We look for the strain along [0001] under uniaxial stress at which GaInP2 (P3m1) has a mean nearest-neighbour distance of 2.3890 Å. A difference of 0.0010 Å is allowed. The runs use LDA in VASP. We can only run the calculation at -1.6, -0.8, 0, +0.8 and +1.6 %. No other settings are available.

Our first calculation is at 0 %. It yields 2.4007 Å. The last run gives a value that is too high. The next setting follows from the fact that stretching a crystal usually moves its atoms apart. It is -0.8 %, and it gives 2.3949 Å. Fit a straight line to the last two points. It predicts the target at about -1.61 %. So we try -1.6 %, which gives 2.3895 Å. That is within the tolerance, so the search stops here.

The runs are summed up in the table that follows. They appear in the order in which they were made.

```
strain (%)  mean nearest-neighbour distance (Å)
0                                        2.4007
-0.8                                     2.3949
-1.6                                     2.3895
```